For NaCNO (R3m), we seek the biaxial strain in the (0001) plane at which the density comes to 1.795 g/cm³ within 0.007 g/cm³, using SevenNet-0 calculations in SevenNet 0.13.0. Calculations are available only at -2.4, -1.2, 0, +1.2 and +2.4 %, so the answer must be chosen from these settings.

In the first run, at −1.2 %, the value obtained is 1.865 g/cm³. It is known that stretching a crystal usually lowers its density. The present value is too high, so the search moves to 0 % and obtains 1.832 g/cm³. The last two points, joined by a straight line, meet the target at roughly +1.3 %. The closest available setting is +1.2 %, with a result of 1.798 g/cm³. The target of 1.795 g/cm³ is thereby reached within the tolerance, after three runs in total.